## Screening crystals that contain barium for a target bulk modulus

The goal is a bulk modulus of 141 GPa, within 4 GPa. We test 9 crystals that contain barium one by one, using PBEsol in VASP. The formation energy of the candidates, from earlier calculations, is listed below.

```
candidate      structure  formation energy (eV/atom)
Ba2Bi2Se3O2         C2/m                      -1.539
Ba3Hf2PbO9        P4/mmm                      -2.913
BaIn2             P4/nmm                      -0.474
BaZn2P2           I4/mmm                      -0.669
BaSr2Al3Ge3H3         R3                      -0.553
BaAg2Se2          I4/mmm                      -0.880
BaMg2As2           P-3m1                      -0.956
BaPbF6              R-3m                      -2.708
BaSr2CaSb2O         I4mm                      -1.610
```

Among crystals that contain barium, those with a higher formation energy mostly have a lower bulk modulus, according to earlier results. The search uses this trend.

For BaMg2As2, the first candidate, the bulk modulus is 49 GPa. Since this is too low, a crystal with a lower formation energy is taken next: Ba3Hf2PbO9, with a formation energy of -2.913 eV/atom, which gives 155 GPa. A straight line through the last two results puts the target at a formation energy of about -2.655 eV/atom. Of the remaining candidates, BaPbF6 comes nearest, at -2.708 eV/atom. It gives 52 GPa. The search found no matching crystal. Judging by the results and the guiding rule, the wanted formation energy lies between -2.913 eV/atom and -2.708 eV/atom. The untried candidates all fall outside these limits. Of the computed crystals, Ba3Hf2PbO9 came nearest, at 155 GPa.